Search over biaxial strain in the (001) plane for a wanted in-plane stress of Si2GeSnO8 (Imm2)

The question was at which biaxial strain in the (001) plane the in-plane stress of Si2GeSnO8 (Imm2) reaches −6.039 GPa, within 0.600 GPa. It was answered by calculations with SevenNet-l3i5 in SevenNet 0.13.0. No runs can be made at settings other than -2, -1, +1 and +2 %.

A value of 2.950 GPa was obtained from the first run, at +1 %. The run so far gave a value that is too high, and more stretching needs more tensile stress. This points towards −2 %, which was run next and gave −6.400 GPa.

With this result the target of −6.039 GPa is reached within the tolerance, and the search was ended after two runs. An interpolation between the runs places exactly −6.039 GPa at about −1.88 %.